CaSn3 (Cu3Au type): the biaxial strain in the (110) plane needed for a wanted density

At which biaxial strain in the (110) plane does the density of CaSn3 (Cu3Au type) reach 6.386 g/cm³, within 0.020 g/cm³? I answer this with PBEsol calculations in GPAW 26.7.0. Runs are available at -3, -1.5, 0, +1.5 and +3 % and at no other settings.

Starting at +1.5 %, I get 6.262 g/cm³. My current result is too low, and stretching a crystal usually lowers its density. I therefore chose 0 % and obtained 6.394 g/cm³. The value is close enough to 6.386 g/cm³, so I end the search after two runs.